## Screening crystals that contain phosphorus for a target c-axis lattice thermal conductivity at 300 K

Which of these 12 crystals that contain phosphorus has a c-axis lattice thermal conductivity at 300 K of 6.1 W/(m K), within 1.0 W/(m K)? We calculate the c-axis lattice thermal conductivity at 300 K one candidate at a time, using PET-OMAD-S in UPET 0.3.1. Earlier calculations give the transverse speed of sound of each candidate:

```
candidate    structure  transverse speed of sound (km/s)
Ga3AsP2           P3m1                             3.043
In6Sb2AsP3        P3m1                             2.066
BPO4               I-4                             4.676
GaAlP2            P3m1                             3.621
Ga2InP3          I-4m2                             2.880
Al3In2As2P3        R3m                             2.904
InPO4         I4_1/amd                             3.449
AlIn2SbP2        I-4m2                             2.166
AlIn2P3          I-4m2                             2.870
AlGa2P3          I-4m2                             3.517
K4HgP2            R-3m                             1.666
InP           P4_2/mnm                             2.156
```

Guide for the choice: among crystals that contain phosphorus, a higher transverse speed of sound has mostly come with a higher c-axis lattice thermal conductivity at 300 K in earlier results.

The first run is on Ga3AsP2. It gives 28.9 W/(m K). Too high. Next is a crystal with a lower transverse speed of sound: K4HgP2, at 1.666 km/s. It gives 1.0 W/(m K). By a straight line through the last two results, the target lies near 1.918 km/s in transverse speed of sound. In6Sb2AsP3 is closest at 2.066 km/s. It gives 4.5 W/(m K). A linear estimate puts the target at about 2.249 km/s in transverse speed of sound. The nearest candidate left is AlIn2SbP2, with 2.166 km/s. Result: 5.7 W/(m K). That matches the target of 6.1 W/(m K). This is the crystal sought.